### Finding the strain along [010] under uniaxial stress that gives LaTiFe4Si4 (C2/m) the wanted density

To find out at which strain along [010] under uniaxial stress the density of LaTiFe4Si4 (C2/m) equals 5.891 g/cm³ within 0.006 g/cm³, a series of PBE runs was made in VASP. Keep in mind that results exist only at -1.5, 0, +1.5 and +3 %.

The first run, at 0 %, gives 5.939 g/cm³. So far the result is too high. We know that stretching a crystal usually lowers its density, so the search moves to +1.5 %. That run gives 5.910 g/cm³. A straight line through the last two runs reaches the target at about +2.5 %. The nearest available setting is +3 %, which gives 5.879 g/cm³. This search has no setting that works. The target of 5.891 g/cm³ sits between the results for +1.5 % and +3 %, which are next to each other among the available settings, and neither is close enough. Of the two, +3 % comes nearest with 5.879 g/cm³. A linear interpolation gives about +2.4 % for the target.